At which biaxial strain in the (001) plane does the minimum direct gap of Si3GeSn2N8 (Pm) reach 1.958 eV, within 0.004 eV? We answer this with PBEsol calculations in VASP 6.6.1. The available settings are -3, -2, -1 and 0 %, and no others can be used for a run.

We begin with −1 %, which gives 1.988 eV. Too high. With only one point we do not yet know which way to move, so we run at −2 % and get 1.958 eV. This matches the target of 1.958 eV within the tolerance, so the search stops after two runs.